### Selecting a crystal by minimum direct gap from crystals that contain bismuth

Which of 8 crystals that contain bismuth has a minimum direct gap of 0.54 eV, within 0.06 eV? We calculate the minimum direct gap for one candidate at a time with r2SCAN+rVV10 in VASP 6.6.1. A relaxation with rev-vdW-DF2 precedes these calculations and supplies the crystal structures. Below, each candidate appears with its known mean atomic mass.

| candidate | structure | mean atomic mass (u) |
|---|---|---|
| GeBiSbTe4 | Pm | 130.54 |
| Ge2Bi2Te5 | R3m | 133.47 |
| Bi2SO2 | R3m | 96.40 |
| Ge2Bi3SbTe8 | Pm | 136.77 |
| Sn2BiSb3Te8 | Pm | 130.89 |
| AgBiSCl2 | Cmcm | 83.96 |
| Sr2TaBiO6 | Pmm2 | 66.12 |
| Ca2Bi2Se5 | P-3m1 | 99.22 |

Earlier results for crystals that contain bismuth show that those with a higher mean atomic mass mostly have a smaller minimum direct gap. This guides the choice of the next candidate.

The first candidate is AgBiSCl2, with a minimum direct gap of 1.34 eV. This is too high, so the next candidate has a higher mean atomic mass: GeBiSbTe4 (Pm), at 130.54 u. It gives 0.30 eV. Since the value is too low, the next choice is Ca2Bi2Se5, with a lower mean atomic mass of 99.22 u. The calculation returns 1.10 eV. The search closes without a result after three runs. To reach 0.54 eV, the crystal needs mean atomic mass between 99.22 u and 130.54 u, according to the results so far and the search rule. The untried candidates all fall outside that range. Of the computed crystals, GeBiSbTe4 (Pm) gives the closest value, 0.30 eV.